We want the share of In replaced by Ga at which In2AsP (P-4m2) has a transverse speed of sound of 2.929 km/s, give or take 0.040 km/s, and find it with PBE in the unnamed plane-wave code. The runs are restricted to 0, 25, 50, 75 and 100 %. No other settings can be used.

At 25 %, the first value obtained is 2.510 km/s. Too low, then, and with one run there is no telling which direction helps. A run at 50 % follows and yields 2.711 km/s. A straight line through the last two runs reaches the target at about 77 %. The nearest available setting is 75 %, which gives 2.911 km/s. That is close enough to the target of 2.929 km/s, and the search stops after three runs.